# Share of Al replaced by Ga as a control on the band gap of AlSb (zinc blende)

This search looks for the share of Al replaced by Ga that brings the band gap of AlSb (zinc blende) to 1.11 eV within 0.01 eV. All runs use HSE06 in VASP. Structures used here come from an earlier relaxation with PBE. Only the settings 0, 25, 50, 75 and 100 % were available for the runs.

The first run, at 50 %, gives 1.08 eV. This is too low, and one run does not show which way to go, so a second run is made at 75 %. It gives 0.87 eV. The last step went the wrong way, so the next run is at 25 %, on the other side. It gives 1.11 eV. Here the target of 1.11 eV is met within the tolerance, after three runs in total.